We have 12 crystals of space group Fdd2 and want one with a band gap of 3.068 eV, allowing 0.080 eV. Calculations with PBEsol in GPAW are made for one candidate at a time.

Earlier calculations have already provided the mean nearest-neighbour distance for all candidates. They are collected in the following table.

<table>
<tr><th>candidate</th><th>mean nearest-neighbour distance (Å)</th></tr>
<tr><td>Hf2Al3</td><td>2.7161</td></tr>
<tr><td>Sr3As2</td><td>3.0508</td></tr>
<tr><td>As2Se5</td><td>2.3727</td></tr>
<tr><td>ZrP2S6</td><td>2.0888</td></tr>
<tr><td>MoSiGe</td><td>2.5821</td></tr>
<tr><td>TaNb2P3</td><td>2.5155</td></tr>
<tr><td>ZrSiN2F2</td><td>1.7558</td></tr>
<tr><td>TiSiGe</td><td>2.5719</td></tr>
<tr><td>Sb2Se5</td><td>2.4637</td></tr>
<tr><td>Ca2Pd2Ge</td><td>2.6965</td></tr>
<tr><td>P2Se5</td><td>2.1702</td></tr>
<tr><td>AlGaInAs3</td><td>2.4855</td></tr>
</table>

Earlier results for crystals of space group Fdd2 show that those with a larger mean nearest-neighbour distance mostly have a smaller band gap. We use this to guide the choice.

Our first candidate, MoSiGe, has a band gap of 0.000 eV.

The result is below the target. We therefore try ZrP2S6, with a smaller mean nearest-neighbour distance of 2.0888 Å, and obtain 2.000 eV.

The last two results, joined by a straight line, reach the target at a mean nearest-neighbour distance of roughly 1.8254 Å. ZrSiN2F2, with 1.7558 Å, is the nearest candidate left, and its result is 3.016 eV.

The search is finished, since this crystal comes close enough to 3.068 eV. It took three runs.